To establish the share of Hf replaced by Zr that gives HfO2 (P4_2/nmc) a density of 9.129 g/cm³, within 0.200 g/cm³, a series of SevenNet-0 calculations is run in SevenNet. Calculations are available only at 0, 25, 50, 75 and 100 %.

The first run, at 50 %, gives 8.015 g/cm³. The value is too low, and one run alone does not indicate the direction of change. A second run at 100 % is therefore made, giving 5.804 g/cm³. A straight line through the last two runs reaches the target at about 25 %. The nearest available setting lies at 25 %, where the result is 9.164 g/cm³. This satisfies the tolerance. The search therefore ends, having required three runs in total.